**Searching crystals that contain yttrium for a wanted transverse speed of sound**

This section looks for a crystal among 11 crystals that contain yttrium whose transverse speed of sound is 2.863 km/s, give or take 0.060 km/s. Candidates are calculated one by one with HSE06 in the unnamed code.

The candidates and their known mean atomic mass are as follows.

| candidate | mean atomic mass (u) |
|---|---|
| YGaCO (P6_3mc) | 47 |
| Y3Zn2Pd (P4/mmm) | 84 |
| Y2C (R-3m) | 63 |
| Y3InO (Pm-3m) | 80 |
| Y3ZnN (Pm-3m) | 69 |
| Y3Mg2Sn (P-3m1) | 72 |
| Y2TaAs3O (Immm) | 86 |
| YScO3 (Pmn2_1) | 36 |
| Y3Mg2Al (P-3m1) | 57 |
| Y2O3 (Pnma) | 45 |
| YAlCO (P6_3mc) | 36 |

The choice is guided by earlier results for crystals that contain yttrium: those whose mean atomic mass is higher mostly have a transverse speed of sound that is lower.

1. The search opens with YScO3, and its transverse speed of sound is 3.274 km/s.
2. Since the result is above the target, the next candidate should have a higher mean atomic mass. We pick YGaCO (47 u), which gives 4.211 km/s.
3. Against the rule of thumb, the result for YGaCO moved away from the target, so the mean atomic mass is clearly not all that counts. The search continues. Since the result is above the target, the next candidate should have a higher mean atomic mass. We pick Y3InO (80 u), which gives 2.835 km/s.

So this crystal is the one sought, found in three runs.